**On the biaxial strain in the (001) plane required for a given strain normal to the plane of KLaMg2O4 (P4/mmm)**

This problem asks for the biaxial strain in the (001) plane that brings the strain normal to the plane of KLaMg2O4 (P4/mmm) to −0.5 %, within 0.1 %. Each run is a PBEsol calculation in VASP. Runs are possible at -3, -1.5, +1.5 and +3 %, and at no intermediate or other setting.

The search begins at −1.5 %, where the result is 0.7 %.

The result so far is too high, and since a crystal that is stretched in a plane usually gets thinner across it, the setting +3 % is the appropriate next step. It gives −1.0 %.

The straight line through the two most recent results meets the target at roughly +1.7 %. At +1.5 %, the nearest setting available, the result is −0.5 %.

This is within the tolerance, and the search ends here.